This page tracks a search: what isotropic strain brings the volume per atom of BaTe (rock salt) to 40.1 Å³, to within 0.2 Å³? The calculations use PBEsol in the unnamed code. The workflow accepts only -2.5, -2, -1.5, -1, 0, +0.5, +1.5, +2, +2.5 and +3 % as settings, so the answer has to come from this list.

The first run, at 0 %, gives 41.8 Å³. So far the result is too high. We know that a stretched lattice has more volume per atom, so the next run uses -2.5 % and gives 38.8 Å³.

From the last two runs, a linear estimate gives about -1.42 %. The nearest setting we can use is -1.5 %, and it gives 40.0 Å³. This lies within the tolerance, so the search stops here after three runs.